Find, among 14 crystals of three elements, one with a minimum direct gap of 4.8 eV within 0.2 eV. Each candidate is calculated in turn with PBE+D3(BJ) in CP2K. All crystal structures had first been relaxed with PBEsol.

Known beforehand is the mean atomic mass of every candidate:

```
candidate  structure  mean atomic mass (u)
Al4AsP3        P-43m                 34.47
LuPO4         P6_422                 44.99
InAlN2         P-6m2                 42.45
Lu2MgS4       spinel                 71.78
NaCu7O4         C2/m                 44.32
GeSnO4          Cmmm                 42.56
Si5GeN8           Cc                 23.22
MgSiO3        P2_1/c                 20.08
Al2AsP           R3m                 39.96
CaCO3           R-3c                 20.02
RbLiF2          C2/c                 32.60
MgSiO3          Pnma                 20.08
Al2AsP            Cm                 39.96
AlGa2P3         P3m1                 43.23
```

Earlier results for crystals of three elements show mean atomic mass and minimum direct gap mostly moving in opposite directions: a higher mean atomic mass, a smaller minimum direct gap. The next candidate is chosen accordingly. First, CaCO3. Its minimum direct gap comes out as 5.1 eV. Too high, so the next pick has a higher mean atomic mass: Si5GeN8, 23.22 u, giving 4.3 eV. Since the value is too low, MgSiO3 (P2_1/c) follows, its mean atomic mass being lower at 20.08 u. It yields 4.8 eV. The search ends here: this crystal is the one sought, after three runs.